Finding a crystal with a set Debye temperature among crystals that contain cobalt

We are looking among 10 crystals that contain cobalt for one with a Debye temperature of 488.2 K, to within 10.0 K. Each candidate is calculated separately with PET-OMat-S in UPET. The table below lists the mean atomic mass of each candidate, which is already known.

| candidate | mean atomic mass (u) |
|---|---|
| MnAlCo2 (P4_2/mmc) | 49.9 |
| Mn2Fe3Co3 (R-3m) | 56.8 |
| CoNi2PdSi2Ge2 (Pm) | 60.5 |
| V3MnFe4Co4Si4 (P-43m) | 48.7 |
| CoSnO3 (R3c) | 45.1 |
| CoNi2Cu4Ir (Pm) | 77.8 |
| ZrCoGe2 (Pmc2_1) | 73.9 |
| MnCoB2 (P2_1/m) | 33.9 |
| Li2CoCuO4 (I-4m2) | 25.0 |
| Co3NiH4 (Pm-3m) | 29.9 |

A useful guide for crystals that contain cobalt: in earlier results, a higher mean atomic mass mostly came with a lower Debye temperature. We choose candidates with this in mind.

For Li2CoCuO4, the first candidate, the Debye temperature is 630.1 K. That is too high, so next we take a crystal with a higher mean atomic mass: CoSnO3, whose mean atomic mass is 45.1 u. It gives 493.3 K. That is close enough to 488.2 K, and this crystal is the one we were after.